# Tuning the lattice parameter c of Mg3Cu5 (C222) by share of Cu replaced by Ag

Calculations with PBEsol, performed in VASP, are used to determine the share of Cu replaced by Ag at which Mg3Cu5 (C222) attains a lattice parameter c of 5.700 Å, within 0.020 Å. The admissible settings for a run are limited to 0, 40, 60, 80 and 100 %.

Starting at 40 %, the calculation gives 5.492 Å. The result falls short of the target, but one run does not indicate the direction of change. A second run at 80 % gives 5.600 Å. The next run continues in the same direction, to 100 %, as the last step did not go far enough. It gives 5.687 Å. This result lies within the tolerance, and the search ended.